Finding a target band gap within crystals that contain tin

The task is to find, among 10 crystals that contain tin, a crystal whose band gap is 5.0 eV, within 0.2 eV. Each candidate is calculated in turn with HSE06 as implemented in the unnamed code.

Each candidate's mean atomic mass is available beforehand and is shown below.

| candidate | structure | mean atomic mass (u) |
|---|---|---|
| NiCuPd2Sn4 | C2/m | 101.2 |
| InNi6Sn | P-6m2 | 73.2 |
| SnO2 | I-42d | 50.2 |
| SiGe3Sn2 | Imm2 | 80.6 |
| SnPb3O4 | I4mm | 100.5 |
| ZrSnO4 | Pc | 45.7 |
| Cd2SiSnP4 | I-4 | 61.9 |
| VSnO2 | R-3m | 50.4 |
| SnO2 | Pbcn | 50.2 |
| SiSn | P3m1 | 73.4 |

Among crystals that contain tin, a higher mean atomic mass has mostly gone together with a smaller band gap in earlier results, and the choice of candidates is guided by this.

1. The search begins with SnO2 (Pbcn). Its band gap is 3.2 eV.
2. The value falls short of the target, so we turn to a lower mean atomic mass and calculate ZrSnO4 (45.7 u), which yields 4.9 eV.

The search thus ends with this crystal, which meets the target within the tolerance.